Among 9 crystals of space group Pm, we seek one whose minimum direct gap is 1.4 eV within 0.1 eV, calculating candidates one by one with HSE06@PBE in GPAW. The crystal structures had previously been relaxed with r2SCAN+rVV10.

The mean atomic mass is already known for every candidate and is listed in the following table.

```
candidate	mean atomic mass (u)
Pb4Bi4Te5Se5	149.9
GeSnSeS	75.6
W4TeSe3S4	102.3
Ge3PbS4	69.2
ZnGeSn2O4	54.9
Sn4Te2SeS	105.1
Ge4TeSe3	81.9
Ge2BiSb3Te8	124.3
PtSnSe2S2	89.3
```

The choice is guided by earlier results for crystals of space group Pm, in which the minimum direct gap is mostly smaller where the mean atomic mass is higher.

1. First in line is ZnGeSn2O4, with a calculated minimum direct gap of 2.6 eV.
2. Being too high, the result points towards a higher mean atomic mass. The choice falls on Sn4Te2SeS (105.1 u), which gives 0.6 eV.
3. A linear estimate places the target at a mean atomic mass of about 85.0 u, and the remaining candidate nearest to it is Ge4TeSe3, whose mean atomic mass is 81.9 u. Its result is 1.2 eV.
4. The two most recent results, taken as lying on a straight line, indicate a mean atomic mass of approximately 74.2 u. GeSnSeS, with 75.6 u, is closest to this and yields 1.4 eV.

The target of 1.4 eV is matched to within the tolerance, and the search among the crystals stops here.